**Screening of films that contain oxygen for a target work function**

Using Quantum ESPRESSO and PBE, the work function of 12 films that contain oxygen is calculated one candidate at a time until a value of 4.78 eV within 0.09 eV is found.

Listed below is the mean nearest-neighbour distance of every candidate, as known from earlier calculations.

\begin{tabular}{lrrr}
\hline
candidate & crystal structure & film & mean nearest-neighbour distance (Å) \\
\hline
BaMnO3(11-20) & P6\_3/mmc & 8.6 Å & 2.056 \\
MnO2(100) & rutile & 6.7 Å & 1.856 \\
YO(001) & rock salt & 7.2 Å & 2.384 \\
TaCrO4(100) & Cmmm & 9.8 Å & 1.924 \\
Sr2CoReO6(100) & I4/m & 11.2 Å & 2.001 \\
Na6Cu2HgO6(110) & – & 7 Å, Cu at the surface & 2.075 \\
TiVO4(100) & I-4m2 & 3.8 Å & 1.818 \\
LiAlO2(10-10) & R-3m & 8.2 Å & 1.874 \\
WO2(001) & rutile & 5.4 Å & 1.917 \\
CuO(101) & P4\_2/mmc & 10.3 Å & 1.899 \\
RuO2(001) & rutile & 6.2 Å & 1.871 \\
TiNbO4(100) & I-4m2 & 3.9 Å & 1.884 \\
\hline
\end{tabular}

For films that contain oxygen, earlier results indicate that the work function is mostly smaller where the mean nearest-neighbour distance is larger. Candidates are chosen accordingly.

The work function of YO(001), taken first, comes out as 2.70 eV. As the last value lies below the target, Na6Cu2HgO6(110), with a smaller mean nearest-neighbour distance of 2.075 Å, follows. It yields 4.25 eV. By linear estimate, the target corresponds to a mean nearest-neighbour distance of about 1.969 Å. The next candidate is therefore Sr2CoReO6(100), whose mean nearest-neighbour distance is 2.001 Å. It gives 3.98 eV. For Sr2CoReO6(100), the result departs from the target, against the expected tendency. This shows that more than the mean nearest-neighbour distance is involved. The search proceeds. With the result too low, TiNbO4(100) is calculated next, as its mean nearest-neighbour distance of 1.884 Å is smaller. The value obtained is 3.97 eV. A step away from the target is seen for TiNbO4(100), against the rule of thumb. The mean nearest-neighbour distance is thus not all that matters. The search is resumed. A smaller mean nearest-neighbour distance is sought because the last value is too low. The candidate TiVO4(100) (1.818 Å) is taken and gives 4.80 eV. This is the crystal that was looked for. The search is concluded after five runs.